## Finding the biaxial strain in the (0001) plane that gives Mo2TeSe3 (P3m1) the wanted density

At which biaxial strain in the (0001) plane does the density of Mo2TeSe3 (P3m1) reach 7.69 g/cm³, within 0.02 g/cm³? I answer this question with LDA calculations in Quantum ESPRESSO 7.5. The settings at which I am able to carry out runs are -1.5, -0.75, 0, +0.75 and +1.5 %.

My first run is at 0 %. The result is 7.53 g/cm³.

My result is too low at this point. Since stretching a crystal usually lowers its density, the next setting should be -0.75 %. It gives 7.61 g/cm³.

A linear estimate based on the last two runs gives about -1.50 %. Since -1.5 % is the nearest setting available, I run it and find 7.70 g/cm³.

This result lies within the tolerance of the target value, so no further run is needed.